Calculations with PBEsol in Quantum ESPRESSO 7.5 serve to determine the biaxial strain in the (11-20) plane at which Ge3N4 (P31c) reaches a band gap of 2.29 eV, within 0.02 eV. The accessible settings are limited to -1.5, 0, +1.5 and +3 %, and no intermediate values can be run.

Starting at +3 %, the result is 1.86 eV. Because the opening run used the extreme setting and fell short of the target, the remaining options all lie on one side of it. Next in line is 0 %, with a result of 2.22 eV. The last step went the right way but not far enough, so the next run is at −1.5 %, further on. It gives 2.30 eV. This is within the tolerance of the target, and the search ends.